Selection by effective hole mass among crystals of space group P3m1

Of 8 crystals of space group P3m1, the one whose effective hole mass equals 0.10 mₑ to within 0.01 mₑ is to be identified. Calculations are done singly, with PBE using VASP 6.6.1. The band gap of each candidate is known from earlier calculations and is listed below.

| candidate | band gap (eV) |
|---|---|
| AlGa5In2N8 | 0.526 |
| ScAlGa2N4 | 2.354 |
| YAlP2 | 1.348 |
| Mg2Cd4Se5S | 0.952 |
| Cd3Pb3Te4Se2 | 0.597 |
| Mg6TeSe5 | 1.566 |
| GaB2PN2 | 0.784 |
| Ga5InAs3P3 | 0.456 |

For crystals of space group P3m1, previous results indicate that the effective hole mass is mostly larger when the band gap is larger. This is used to order the candidates. First, Cd3Pb3Te4Se2 was calculated, giving 0.38 mₑ. The result exceeds the target. The next candidate is therefore Ga5InAs3P3, whose band gap is smaller at 0.456 eV. Its result was 0.10 mₑ. The result matches the target of 0.10 mₑ, so this is the crystal that was looked for. The search took two runs.